# Search over biaxial strain in the (0001) plane for a wanted volume per atom of NiCu (R-3m)

At which biaxial strain in the (0001) plane does the volume per atom of NiCu (R-3m) come to 11.184 Å³, within 0.030 Å³? Calculations with MACE-MPA-0, run in MACE 0.3.16, are used to settle this. Calculations are limited to a fixed set of settings, namely -3.6, -2.4, -1.2 and 0 %.

The initial run is made at -3.6 % and returns 10.768 Å³.
The value obtained so far is too low. Because stretching a crystal usually gives it more volume, the search moves to -1.2 %, which gives 11.168 Å³.
This meets the target within the allowed tolerance, and the search ends with two runs in total.